ZrVCN (R3m): solving for the strain along [0001] under uniaxial stress that yields a given transverse strain

The question here is at which strain along [0001] under uniaxial stress the transverse strain of ZrVCN (R3m) reaches -0.14 %, within 0.03 %. We answer it with PBEsol calculations in SIESTA. The set of settings that can be run is fixed to -1, -0.5, +0.5 and +1 %.

To begin, we calculate at +1 %. The result is -0.25 %. The result so far is too low. Since a crystal that is stretched in one direction usually shrinks across it, the next run moves to -0.5 %, which gives 0.13 %. A linear estimate from the last two runs suggests +0.57 %. The nearest setting on offer is +0.5 %, and it gives -0.12 %. That is close enough to -0.14 %, and the search ends after three runs.